**The share of Si replaced by Ta at which SiGe (zinc blende) reaches a target density of states near the Fermi level**

We determine the share of Si replaced by Ta for which the density of states near the Fermi level of SiGe (zinc blende) equals 0.520 states/eV per atom within 0.020 states/eV per atom, and we do so by running BEEF-vdW calculations in VASP. Our runs are limited to the settings 25, 50, 75 and 100 %.

At 75 %, our first run yields 0.826 states/eV per atom. Because the result is too high and one run gives no direction, we add a run at 100 %, which yields 0.866 states/eV per atom. The last change takes us the wrong way. We therefore switch to 50 %, on the other side, and obtain 0.760 states/eV per atom.

The direction is right but the step is too small. At 25 %, further along, the result is 0.513 states/eV per atom. This meets the target of 0.520 states/eV per atom within the tolerance, and the search finishes after four runs. Interpolation between the runs places the exact value of 0.520 states/eV per atom at about 25.7 %.